Share of In replaced by Al as a route to a target lattice parameter c in In6SbAs3P2 (Cm)

At which share of In replaced by Al does the lattice parameter c of In6SbAs3P2 (Cm) reach 8.20 Å, within 0.02 Å? Calculations with r2SCAN in VASP answer this. A run can be set up at 0, 16.7, 66.7, 83.3 and 100 %, but not at any other setting.

The first run, at 83.3 %, gives 8.15 Å. The result is too low, but a single run does not show the direction. The next run, at 66.7 %, gives 8.23 Å. The target of 8.20 Å lies between the results for 66.7 % and 83.3 %, which are neighbouring settings. Neither result is within the tolerance. The closer one is 66.7 %, with 8.23 Å. A straight line between the two results reaches the target at about 73 %.